# Finding the pressure at which KInPd (half-Heusler) reaches a chosen Fermi velocity

Calculations with MS2 in VASP are used to find out which pressure brings the Fermi velocity of KInPd (half-Heusler) to 5.498 ×10⁵ m/s, to within 0.020 ×10⁵ m/s. The crystal structures used here had been relaxed beforehand with a different method, PBE. It should be kept in mind that runs are possible only at 0, 1.5, 3 and 4.5 GPa.

The value at 3 GPa, the first setting tried, is 5.378 ×10⁵ m/s.

Because the result is too low and the direction is not yet known, a second run is made at 4.5 GPa. This gives 5.506 ×10⁵ m/s.

This is within the tolerance of the target, so the search ends here.

If the runs are interpolated, the setting for exactly 5.498 ×10⁵ m/s comes out as about 4.41 GPa.